We search 9 crystals that contain tin for a maximum zone-centre phonon frequency without LO shift of 1133.74 cm⁻¹, within 10.00 cm⁻¹, and calculate the maximum zone-centre phonon frequency without LO shift for one candidate at a time with MACE-MPA-0 in MACE.

Each candidate's mean nearest-neighbour distance is known from earlier calculations. The values are as follows.

| candidate | mean nearest-neighbour distance (Å) |
|---|---|
| SnC3O8 (C2) | 1.4209 |
| Si3Sn3Pb4 (Cm) | 2.6381 |
| NiSnBi2O6 (R3) | 2.1199 |
| Si2GeSn (P-4m2) | 2.4834 |
| VSnS4 (Cmmm) | 2.3853 |
| InSnPS6 (R3) | 2.3358 |
| Au2SnBi (P-6m2) | 2.8785 |
| CdSnP2 (R3m) | 2.5250 |
| MgSnPbSe3 (P3m1) | 2.9263 |

Among crystals that contain tin, a larger mean nearest-neighbour distance mostly goes with a lower maximum zone-centre phonon frequency without LO shift, according to earlier results. This guides which candidate I pick next.

The first candidate is CdSnP2, and its maximum zone-centre phonon frequency without LO shift is 313.35 cm⁻¹. The value falls short of the target. We therefore try SnC3O8, which has a smaller mean nearest-neighbour distance of 1.4209 Å, and obtain 1131.59 cm⁻¹. The result falls within the tolerance, so this is the crystal the search is after.